The question here is the thickness of a film with (001) faces at which TiO2 (Pnma) attains a band gap of 4.053 eV, within 0.010 eV, and it is answered by calculations with HSEsol in VASP 6.6.1. All structures had first been relaxed with r2SCAN. Runs could be performed at 4.5, 9, 13.6 and 18.1 Å and at no other settings.

To begin with, a run at 18.1 Å gives 4.099 eV.

With the first run placed at the extreme end of the range and its result too high, the search could only move in one direction. 9 Å was therefore tried next, giving 4.051 eV.

That result is within the tolerance, and no further runs were needed.